### Matching a wanted work function among films that contain carbon

Here the question is which crystal among 9 films that contain carbon reaches a work function of 3.660 eV, within 0.040 eV. We calculate the work function candidate by candidate with PBE in GPAW 26.7.0. From earlier calculations we know the mean nearest-neighbour distance of each candidate, and these values are collected in the table that follows.

```
candidate           crystal structure                   film  mean nearest-neighbour distance (Å)
SiGe4C3(11-20)                   P3m1                  5.0 Å                               1.9057
WC(11-20)                     WC type                  5.8 Å                               2.1002
ZrTaC2(110)                    P4/mmm                  4.6 Å                               2.2056
Ta2C(10-10)                 CdI2 type                 13.5 Å                               2.1684
Ti3CN2(10-10)                   P-3m1                  7.9 Å                               1.9892
MoSi3C4(11-20)                   P3m1                  7.8 Å                               1.8617
NbWMoC3(010)                     Amm2                  4.4 Å                               2.0925
Hf5Nb3W2C10(11-20)                  –  8 Å, W at the surface                               2.1511
Si2GeC(11-20)                     R3m                  6.8 Å                               2.0148
```

For films that contain carbon, earlier results suggest that a larger mean nearest-neighbour distance mostly goes with a smaller work function. This trend helps us decide which candidate to try next. We start with NbWMoC3(010), whose work function comes out as 4.146 eV. Because the value is above the target, we look for a larger mean nearest-neighbour distance and take ZrTaC2(110) (2.2056 Å). Its result is 3.079 eV. A straight line through the last two results puts the target at a mean nearest-neighbour distance of about 2.1440 Å. Of the candidates left, Hf5Nb3W2C10(11-20) is closest, at 2.1511 Å. It gives 3.818 eV. A straight line through the last two results puts the target at a mean nearest-neighbour distance of about 2.1628 Å. Nearest remaining: Ta2C(10-10) (2.1684 Å), which gives 3.679 eV. This crystal is therefore the one we were looking for, and the search ends here.